Looking among crystals that contain aluminium for a given shear modulus

Among 11 crystals that contain aluminium, we look for one with a shear modulus of 115.7 GPa, to within 1.0 GPa. Each candidate is calculated in turn with PET-OMat-S, using UPET 0.3.1. From earlier calculations we already know the volume per atom of every candidate. They are collected here.

| candidate | structure | volume per atom (Å³) |
|---|---|---|
| Al2AsP | Cm | 22.16 |
| ScAlSeS2 | P2/m | 22.44 |
| YSc2Al2N5 | C2/m | 11.04 |
| Sc3Al3In2N8 | Pm | 13.26 |
| Al5Cu | R-3c | 15.63 |
| Al3InNi4 | Im-3m | 12.98 |
| AlGaSbN | Pm | 18.66 |
| Ti2AlMo | P4/mmm | 16.20 |
| Ti3Al6Ni2W | P2/m | 14.71 |
| Al3As2P | Cmc2_1 | 22.58 |
| Al3Ga2Sb3As2 | R3m | 27.53 |

Earlier results for crystals that contain aluminium show that those with a larger volume per atom mostly have a lower shear modulus, and this guides the choice.

First we calculate Al3As2P and obtain 42.2 GPa. The value falls short, so we go to YSc2Al2N5, whose volume per atom of 11.04 Å³ is smaller. We obtain 116.3 GPa. This crystal satisfies the requirement, and we can stop after two runs.